The task is to find, among 11 crystals of three elements, a crystal whose effective electron mass is 0.426 mₑ. A deviation of 0.020 mₑ is allowed. The calculations use AM05 in VASP 6.6.1, one crystal after another. Structure relaxation was done earlier, with HSE06. Each candidate's band gap is known from earlier calculations and is shown in the table.

| candidate | band gap (eV) |
|---|---|
| YTaO4 (P2/c) | 4.079 |
| LaAlO3 (cubic perovskite) | 3.461 |
| InPF6 (R-3) | 5.045 |
| ZnSnO3 (I4/mcm) | 0.663 |
| LuAlO3 (cubic perovskite) | 3.023 |
| AlCuO2 (R-3m) | 1.961 |
| InAsF6 (R-3) | 4.008 |
| GaCuO2 (R-3m) | 0.992 |
| CuBSe2 (I-42d) | 1.398 |
| InSbF6 (R-3) | 3.500 |
| CsBaBr3 (Pnma) | 4.444 |

For crystals of three elements, earlier results link the two properties: a larger band gap mostly comes with a larger effective electron mass. This tells us which candidate to try.

For YTaO4, the first candidate, we get 1.685 mₑ. The result lies above the target. So we turn to ZnSnO3, which has a smaller band gap of 0.663 eV. Its value is 0.152 mₑ. By a linear estimate, the target needs a band gap of about 1.274 eV. The nearest crystal left is CuBSe2, with 1.398 eV. Its value is 0.422 mₑ. This is the crystal sought. We found it after three runs.